This search determines the biaxial strain in its plane that brings the ionisation energy of MoO3 (single layer) to 8.830 eV, within 0.010 eV. Calculations use LDA and are performed in GPAW. Structures used in these calculations had been relaxed with r2SCAN. Runs are available only at the following settings: -2, -1, 0, +1 and +2 %.

Starting at 0 %, the result is 8.772 eV. Since the value falls short of the target and a single point gives no slope, a run at -1 % follows. Result: 8.720 eV. The last two results, joined by a straight line, put the target near +1.1 %. The run is made at +1 %, the closest available setting, and gives 8.830 eV. The result agrees with the target of 8.830 eV within the tolerance. The search is complete after three runs.

The table records each run in the sequence in which it was performed.

| strain (%) | ionisation energy (eV) |
|---|---|
| 0 | 8.772 |
| -1 | 8.720 |
| 1 | 8.830 |